## Finding a target minimum optical phonon frequency among crystals that contain copper

Goal: which of 12 crystals that contain copper has a minimum optical phonon frequency of 47 cm⁻¹, within 7 cm⁻¹? Minimum optical phonon frequency calculated one candidate at a time, with PBE in VASP 6.6.1. The table lists the volume per atom for each candidate. These values come from earlier calculations.

```json
[
  {"candidate": "Al2NiCu (Heusler)", "volume per atom (Å³)": 12.649},
  {"candidate": "AlNiCu (half-Heusler)", "volume per atom (Å³)": 14.470},
  {"candidate": "MgCuO2 (P-6m2)", "volume per atom (Å³)": 11.202},
  {"candidate": "CuSn (P4/mmm)", "volume per atom (Å³)": 19.122},
  {"candidate": "CuAg3Cl4 (P-43m)", "volume per atom (Å³)": 25.525},
  {"candidate": "LiCuBrCl (R3m)", "volume per atom (Å³)": 22.438},
  {"candidate": "CuAg2Sn (Heusler)", "volume per atom (Å³)": 18.109},
  {"candidate": "NaCuSe (P4/nmm)", "volume per atom (Å³)": 19.337},
  {"candidate": "FeCu3 (Cu3Au type)", "volume per atom (Å³)": 12.147},
  {"candidate": "CoNi2Cu (P4mm)", "volume per atom (Å³)": 11.141},
  {"candidate": "AlCo2Cu (P4/mmm)", "volume per atom (Å³)": 11.515},
  {"candidate": "AlInCu2S4 (P-3m1)", "volume per atom (Å³)": 21.162}
]
```

We pick using a trend seen before in crystals that contain copper. Those with a larger volume per atom mostly have a lower minimum optical phonon frequency. The trend is not assumed beyond crystals that contain copper.

Started with CuAg3Cl4. Got 27 cm⁻¹. This is below the target, so a crystal with a smaller volume per atom is next: LiCuBrCl, with 22.438 Å³. It gives 51 cm⁻¹. The crystal we looked for is found. The search ends.